Finding a suitable ionisation energy among films that contain tellurium

The task is to find, among 14 films that contain tellurium, a crystal whose ionisation energy is 6.05 eV, to within 0.06 eV. Each candidate is calculated in turn with r2SCAN in VASP. Before these calculations, the structures had been relaxed with another method, PBEsol. Earlier calculations already give the band gap of each candidate, as listed in the table below.

```
candidate          crystal structure                     film  band gap (eV)
Pb3TeSe2(010)                 P2_1/m                    8.8 Å            1.2
Sn2TeS(010)                       Cm                    4.3 Å            1.4
Ge4SnTe4S(11-20)                 R3m                    4.2 Å            0.8
Sn2Sb2Te5(010)                    Cm                   12.4 Å            0.5
TlBiTeSe(11-20)                  R3m                    4.4 Å            1.5
LiBiTeSe(100)                 Pmn2_1                    6.7 Å            0.7
Zr3Sn3Te2S10(110)                  –   8 Å, Te at the surface            0.5
GeSn4Te5(11-20)                 R-3m                    4.4 Å            0.7
MgZn2Cd2Te5(010)                Imm2                    4.5 Å            2.5
CdHg2Te2Se(010)                    –  14 Å, Se at the surface            0.7
MgCdTeS(11-20)                   R3m                    6.5 Å            2.4
MgCd3Te2S2(11-20)                R3m                    8.7 Å            2.0
In2Te5(100)                     I4/m                   12.0 Å            1.2
MgTe(11-20)                 wurtzite                    6.8 Å            3.2
```

Earlier results for films that contain tellurium show that those with a larger band gap mostly have a higher ionisation energy, and this guides the choice of candidates. First we calculate Sn2Sb2Te5(010) and obtain 4.50 eV. That is too low, so the next candidate should have a larger band gap: MgTe(11-20), at 3.2 eV. It gives 6.05 eV. That is close enough to 6.05 eV, and the search ends with this crystal.